Setting the pressure of Na2Te (antifluorite) by varying the biaxial strain in the plane normal to [111]

Calculations with PBEsol in the unnamed code are used to find the biaxial strain in the plane normal to [111] at which the pressure of Na2Te (antifluorite) equals -0.40 GPa within 0.04 GPa. The available settings are -2.08, -1.67, -0.42, +0.42, +0.83, +1.67, +2.08 and +2.5 %. No other setting can be run.

The search begins at +2.5 %, with a result of -0.61 GPa.

It is known that stretching a crystal lowers the pressure in it. Because the current value is too low, the next run used +1.67 % and obtained -0.42 GPa.

That result is within the tolerance, and the search stops after two runs.